The task is to find the biaxial strain in the (0001) plane at which Ti2NbN3 (P-3m1) has a mean nearest-neighbour distance of 2.1373 Å, to within 0.0005 Å. Each run uses PET-OMat-S in UPET 0.3.1. Runs can only be done at -1.5, -1, -0.5 and 0 %. Nothing in between is available.

At 0 %, the first calculation yields 2.1407 Å. So far the result is too high. It is known that stretching a crystal usually moves its atoms apart. This points to −1 % as the next setting, and it gives 2.1336 Å. A straight line through the last two runs reaches the target at about −0.48 %. The nearest available setting is −0.5 %, which gives 2.1372 Å. The target of 2.1373 Å is met within the tolerance, and the search finishes after three runs.